We want the pressure that brings the volume per atom of In2Ag (I4/mcm) to 20.7 Å³, with a tolerance of 0.1 Å³. To find it, we run calculations with PBEsol in VASP 6.6.1 at several settings. Keep in mind that results can be obtained for 0, 1, 2 and 4 GPa only, so those are the settings we can check.

We start at 2 GPa. The result is 21.2 Å³. The current value is too high, and pressure lowers the volume per atom. Both together point to 4 GPa as the next setting. Running it gives 20.7 Å³. This meets the target of 20.7 Å³ within the tolerance, which took two runs in all.